### A search over biaxial strain in the (0001) plane for the wanted mean nearest-neighbour distance of ZnNiSe2 (R-3m)

The goal is a mean nearest-neighbour distance of 2.526 Å for ZnNiSe2 (R-3m), within 0.001 Å. We look for the biaxial strain in the (0001) plane that gives it. The runs use PET-OMat-S in UPET. There are runs at -2.4, -1.6, -0.8 and 0 %. Those are the only settings we can use.

We start at 0 %. The result is 2.539 Å. The value came out too high. What we know is that stretching a crystal usually moves its atoms apart. So -1.6 % is the sensible next step. It gives 2.526 Å. That does it. At -1.6 % we get 2.526 Å, which counts as 2.526 Å. We needed two runs.